The question here is at which biaxial strain in the (0001) plane the volume per atom of Sc2AlGaO6 (P-6m2) reaches 10.2 Å³, within 0.1 Å³. It is answered with PBEsol calculations in Quantum ESPRESSO. For this question the available runs cover -3.6, -2.4, -1.2 and 0 % only.

The first run, at −2.4 %, gives 10.4 Å³. Given that stretching a crystal usually gives it more volume, a result that is too high calls for a move toward −3.6 %. The run there gives 10.2 Å³. This meets the target of 10.2 Å³ within the tolerance, and the search is complete.